## Sifting through crystals that contain zirconium for a given formation energy

Which of 12 crystals that contain zirconium has a formation energy of −0.68 eV/atom, within 0.05 eV/atom? Calculations with PET-OMat-S in UPET, one candidate at a time, can find out. The table below lists the mean nearest-neighbour distance of each candidate, taken from earlier calculations.

```
candidate	structure	mean nearest-neighbour distance (Å)
ZrNiSi2	Pmm2	2.46
Zr2Fe8WMo	P3m1	2.53
MgZr3	Cu3Au type	3.16
Zr4Nb2C3N3	P3m1	2.28
LiZr	P4/nmm	3.02
ZrTi2MoC4	C2/m	2.18
ZrHfMo4N6	R3	2.20
Zr3V2MoSi3	Amm2	2.62
BaZrGa2Pb2	Amm2	2.99
ZrTa2Ga9	C2/m	2.71
ZrHf2TiN4	Cm	2.22
Zr4Hf8AlGa3	Fmm2	3.02
```

Previous results offer a hint for crystals that contain zirconium: where the mean nearest-neighbour distance is larger, the formation energy is mostly higher too.

First up is Zr2Fe8WMo, with a result of −0.08 eV/atom. Above the target, then. Next in line is ZrTi2MoC4, chosen for its smaller mean nearest-neighbour distance of 2.18 Å, and it gives −0.66 eV/atom. This is the crystal the search was looking for, found after two runs.